**The biaxial strain in the (001) plane that gives MnCdTe2 (Cm) a chosen density**

The task is to find a biaxial strain in the (001) plane for MnCdTe2 (Cm). At that biaxial strain in the (001) plane, the density should be 5.44 g/cm³, within 0.01 g/cm³. Calculations with PBEsol in VASP answer this. The settings at which a calculation may be performed are restricted to -1.5, -0.75, 0, +0.75 and +1.5 %.

Start at 0 %. The result is 5.53 g/cm³.

So far the result was too high. It is known that stretching a crystal usually lowers its density. That pointed to +1.5 % as the next setting. The run gave 5.45 g/cm³. The target is met within the tolerance. That ends the search after two runs.